# Biaxial strain in the (001) plane required for a target density in KTaO3 (cubic perovskite)

This entry documents a search for the biaxial strain in the (001) plane at which KTaO3 (cubic perovskite) attains a density of 7.046 g/cm³ (tolerance 0.020 g/cm³), using PBE in VASP 6.6.1. The search is restricted to the computed settings, namely -3, -2, -1 and 0 %.

The first run, at 0 %, gives 6.809 g/cm³. As stretching a crystal usually lowers its density, and the value obtained so far was too low, the search continued with −1 %. The result was 6.922 g/cm³.

On a straight line through the last two results, the target lies at approximately −2.1 %. At −2 %, the closest available setting, the value is 7.036 g/cm³. The result is close enough to 7.046 g/cm³, so no further runs are needed. The search took three runs.